Which of 8 crystals of 5 elements has a minimum direct gap of 1.91 eV, within 0.10 eV? We calculated the minimum direct gap with HSE06 in VASP 6.6.1, one candidate at a time. Prior to these calculations, the geometries were relaxed with PBE. For all candidates, the mean atomic mass is known in advance, as listed below.

```
candidate,mean atomic mass (u)
NaLi2HfCuSe4 (P-42m),66.1
ZnCd3Sn2Se5S (P3m1),88.9
Al2In2SbAs2P (Pm),73.3
BaCaZrTiO6 (F-43m),41.2
ZnCdHg3Te4Se (Cm),136.9
NaZrTiBiO6 (Cm),46.7
BaNaTiBiO6 (F-43m),51.3
BaSrZrTiO6 (Pmm2),46.0
```

Earlier results for crystals of 5 elements show that those with a higher mean atomic mass mostly have a smaller minimum direct gap. This trend was used to guide the choice among the candidates.

For BaSrZrTiO6, the first candidate, the calculation yields 4.01 eV. The value lies above the target. The next candidate, ZnCd3Sn2Se5S, has a higher mean atomic mass of 88.9 u and gives 1.51 eV. Fitting a straight line to the last two points, the target corresponds to a mean atomic mass near 82.0 u. Al2In2SbAs2P, at 73.3 u, is the nearest candidate left and yields 1.03 eV. The result for Al2In2SbAs2P runs counter to the rule of thumb, and the mean atomic mass therefore cannot be the only consideration. With the value below the target, the search moved to BaNaTiBiO6, a crystal with a lower mean atomic mass (51.3 u), which gives 1.98 eV. With the tolerance met, this crystal is identified as the one sought.